Calculations with SevenNet-0 in SevenNet, one candidate at a time, are used to find which of 9 crystals that contain germanium has a longitudinal speed of sound of 4.85 km/s, within 0.10 km/s. The table below lists the volume per atom for each candidate, taken from earlier calculations.

| candidate | structure | volume per atom (Å³) |
|---|---|---|
| Ti2PdRuGe4 | Pm | 16.215 |
| Ca6GeSnO2 | P4/mmm | 21.951 |
| ThRu2Ge2 | I4/mmm | 18.556 |
| Si2GePbO8 | C2/m | 9.944 |
| BaGe2O5 | P-1 | 13.214 |
| GeCO4 | P2 | 10.585 |
| Co4NiGe | P-6m2 | 11.287 |
| Ge3Sn3N8 | Cc | 14.948 |
| TiGe2SnO8 | Cmmm | 10.672 |

For crystals that contain germanium, earlier results suggest that the longitudinal speed of sound tends to be lower when the volume per atom is larger. We let this guide the search.

Starting with ThRu2Ge2, we find a longitudinal speed of sound of 4.23 km/s. The result is below the target. The next candidate should have a smaller volume per atom, so we take Ge3Sn3N8 (14.948 Å³) and obtain 5.92 km/s. From a straight line through the last two results we estimate a volume per atom of 17.232 Å³. The nearest candidate left is Ti2PdRuGe4, with 16.215 Å³, giving 4.87 km/s. Since this crystal meets the target, the search is finished after three runs.